We want the lattice parameter c of Ga3InO6 (R3) to come to 13.86 Å, give or take 0.02 Å, and we look for the share of Ga replaced by Al that does this. Each run is a MACE-MPA-0 calculation in MACE 0.3.16. Only 0, 33.3, 66.7 and 100 % can be chosen as settings for a run.

Our first calculation is at 100 %. It gives 13.47 Å. With the first run at one end of the range giving too low a value, the search can only continue toward the other end. The next step is 66.7 %, which yields 13.50 Å. The direction was right, the step too short. At 33.3 %, further on, the result is 13.78 Å. We moved in the right direction, just not far enough. The next run, at 0 %, gives 13.87 Å. This matches the target of 13.86 Å within the tolerance, so the search stops after four runs. If we interpolate between the runs, the value of exactly 13.86 Å falls at about 3.7 %.

The following table summarises the runs discussed so far, from first to last.

```
share replaced (%)  c (Å)
100                 13.47
66.7                13.50
33.3                13.78
0                   13.87
```